Search for the pressure that sets the band gap of SiGeO4 (Cmmm)

At what pressure does the band gap of SiGeO4 (Cmmm) reach 4.97 eV, within 0.02 eV? Calculations with HSE06@PBE in GPAW 26.7.0 are used to answer this. The crystal structures were relaxed beforehand with PBE. The available settings are limited to 0, 2, 4, 6 and 8 GPa.

A first calculation at 0 GPa gives 4.63 eV.

The value from the first run, at the end of the range, is too low. The search therefore continues on the one remaining side with 2 GPa, which yields 4.74 eV.

A straight line through the last two runs reaches the target at about 6.2 GPa. The nearest available setting is 6 GPa, which gives 4.96 eV.

With this result inside the tolerance, the search is complete after three runs.

The complete sequence of runs described above is given in the following table.

```
pressure (GPa)  band gap (eV)
0                        4.63
2                        4.74
6                        4.96
```